**Which of the films with (11-20) faces has the target ionisation energy?**

The aim is to find, among 11 films with (11-20) faces, one whose ionisation energy is 6.060 eV to within 0.090 eV. Each candidate is calculated in turn with HSE06, using VASP 6.6.1. The geometries come from an earlier relaxation with PBEsol.

The table below lists the band gap for each candidate, taken from earlier calculations.

```
candidate,crystal structure,film,band gap (eV)
VGaC2(11-20),P6_3mc,6.6 Å,1.26
ZrSiC2(11-20),R3m,8.2 Å,1.42
ZnCdHgSe3(11-20),P3m1,6.3 Å,2.17
HgSe(11-20),wurtzite,8.7 Å,1.47
ScGaN2(11-20),P3m1,5.0 Å,2.61
Sc3C2F(11-20),P-3m1,8.3 Å,1.11
MgZnPI(11-20),P3m1,4.3 Å,3.11
BaTiSe3(11-20),P3m1,9.0 Å,1.51
SnC(11-20),wurtzite,"7.1 Å, H-capped",3.60
BaNiO3(11-20),P6_3mc,8.4 Å,2.53
Mg4TeSeS2(11-20),P3m1,8.4 Å,3.36
```

Past results for films with (11-20) faces point the way: a larger band gap has mostly come with a higher ionisation energy, and the choice follows from that. The search begins with Sc3C2F(11-20). Its ionisation energy is 3.548 eV. Too low a value calls for a larger band gap. The candidate Mg4TeSeS2(11-20), with 3.36 eV, is calculated next and gives 6.342 eV. A straight line through the last two results puts the target at a band gap of about 3.13 eV. Of the candidates left, MgZnPI(11-20) comes nearest (3.11 eV), and it gives 6.071 eV. So this is the one, and no further candidates need checking.